### Dependence of the change in volume per atom of SiGeSn2 (P-4m2) on pressure

This section determines, by PET-MAD-S 1.6 calculations in UPET 0.3.1, the pressure that brings the change in volume per atom of SiGeSn2 (P-4m2) to -2.37 % within 0.30 %. Runs can be performed at 1.5, 3, 4.5 and 6 GPa, and at no other setting.

Starting at 4.5 GPa, the result is -6.84 %.

Since the result lies below the target and one run fixes no direction, a further run is made at 6 GPa. It yields -8.62 %.

From the last two runs a linear estimate gives about 0.7 GPa, so the next run is at 1.5 GPa, the nearest setting to it. It returns -2.58 %.

With this result the target of -2.37 % is reached within the tolerance, and the search stops.